Picking a candidate from crystals of space group C2 by mean nearest-neighbour distance

The question is which of 13 crystals of space group C2 has a mean nearest-neighbour distance of 2.2594 Å, within 0.0400 Å. We calculate the mean nearest-neighbour distance one candidate at a time with SevenNet-0 in SevenNet 0.13.0.

For reference, the known values of mean atomic mass are:

```
candidate	mean atomic mass (u)
HfSi2GeO8	36.3
Y4TaNb2SbO16	45.8
Ta2Si3Ge	86.5
Si2GeO6	25.0
TaNb3N4	64.5
ZrTaSi2Ge2	78.9
Ti2Si3Ge	42.1
LaYTa2O8	59.8
HfCoNiSi2	70.5
NiCu	61.1
Y2Sc4AlIn3N10	43.5
SiGe2SnO8	35.0
ZrTiN2	41.8
```

Earlier work on crystals of space group C2 gives a useful rule of thumb: higher mean atomic mass, mostly larger mean nearest-neighbour distance. That is what steers the next pick.

Starting with HfCoNiSi2, we get a mean nearest-neighbour distance of 2.3676 Å. Since the value is too high, we try TaNb3N4, which has a lower mean atomic mass of 64.5 u. Result: 2.2319 Å. The search is done, since this crystal is the match. Total: two runs.